**Biaxial strain in the (001) plane as a control on the mean nearest-neighbour distance of NbTeF2 (P4/mmm)**

The task is to find the biaxial strain in the (001) plane at which the mean nearest-neighbour distance of NbTeF2 (P4/mmm) reaches 2.221 Å, within 0.003 Å, using r2SCAN calculations in VASP. Runs are possible at 0, +1.2, +2.4 and +3.6 % only, so the answer has to be one of these settings.

Starting at 0 %, the calculation gives 2.203 Å. With the value too low, the choice of the next setting follows from the fact that stretching a crystal usually moves its atoms apart. It is +1.2 %, with a result of 2.220 Å. This is within the tolerance, and the search ends after two runs.